The aim here is to find which of 15 crystals of space group P-43m that contain arsenic has a density of 5.009 g/cm³ within 0.070 g/cm³, calculating the density with LDA in VASP for one candidate at a time.

For every candidate, the table below gives the mean atomic mass, which was known beforehand.

| candidate | mean atomic mass (u) |
|---|---|
| Al3AsN4 | 26.49 |
| AlB3As4 | 44.89 |
| Si3As4 | 54.85 |
| Ga4Sb3As | 89.89 |
| GaIn3As4 | 89.23 |
| Mg3Cd3As4 | 70.98 |
| Ga3AlAs4 | 66.98 |
| B4AsN3 | 20.02 |
| In4As3P | 89.38 |
| Al3InAs4 | 61.93 |
| Mg3As2P4 | 38.52 |
| Ge3As4 | 73.94 |
| Sn3As4 | 93.69 |
| AlIn3As4 | 83.89 |
| In4AsP3 | 78.39 |

Among crystals of space group P-43m that contain arsenic, a higher mean atomic mass has mostly gone along with a higher density in earlier results, which served as a guide in this search.

The first candidate is Sn3As4, whose density comes out as 5.894 g/cm³. The value is too high, which points to a crystal with a lower mean atomic mass, and Mg3Cd3As4, whose mean atomic mass is 70.98 u, yields 5.030 g/cm³. The value is close enough to 5.009 g/cm³ to identify this crystal as the one sought, after two runs.